## The bulk modulus of crystals of space group P-43m that contain arsenic: finding a suitable crystal

In this exercise, the bulk modulus of 11 crystals of space group P-43m that contain arsenic is calculated candidate by candidate with r2SCAN in the unnamed plane-wave code, until one is found at 68 GPa within 1 GPa. Earlier calculations provide the formation energy for every candidate. These values are collected below.

```
candidate   formation energy (eV/atom)
In4AsP3                         -0.376
GaIn3As4                        -0.392
Li4Zn4AsP3                      -0.645
Ga4Sb3As                        -0.266
Al4Sb3As                        -0.336
In4As3P                         -0.385
Al4SbAs3                        -0.512
Ga3InAs4                        -0.420
Li4Zn4As3P                      -0.631
Si3As4                          -0.057
Ge3As4                          -0.011
```

For crystals of space group P-43m that contain arsenic, earlier results indicate that the bulk modulus is mostly lower where the formation energy is higher. The choice of candidate is guided accordingly.

The first candidate is Li4Zn4As3P. Its bulk modulus comes out as 63 GPa.

Since the value is too low, the next candidate should have a lower formation energy. We choose Li4Zn4AsP3 (-0.645 eV/atom), which gives 68 GPa.

The result matches the target of 68 GPa within the tolerance, so this is the crystal we were looking for.